# Finding the strain along the line at right angles to a shortest lattice vector under uniaxial stress that gives VTe2 (single layer) a chosen maximum atomic spin moment

This page records a search for the strain along the line at right angles to a shortest lattice vector under uniaxial stress at which the maximum atomic spin moment of VTe2 (single layer) comes to 0.537 μB, with a tolerance of 0.006 μB. All runs use LDA in GPAW 26.7.0. The geometries used here come from an earlier relaxation with PBE. Only the settings 0, +0.75, +1.5 and +2.25 % are available for runs.

The search begins with a run at 0 %, giving 0.504 μB. With the first run at the end of the available range and its result too low, the search can only move one way. Next is +1.5 %, which gives 0.578 μB. Drawing a straight line through the last two results puts the target at roughly +0.67 %. We therefore run at +0.75 %, the closest setting available, and get 0.540 μB. This meets the target of 0.537 μB within the tolerance, so no further runs are needed.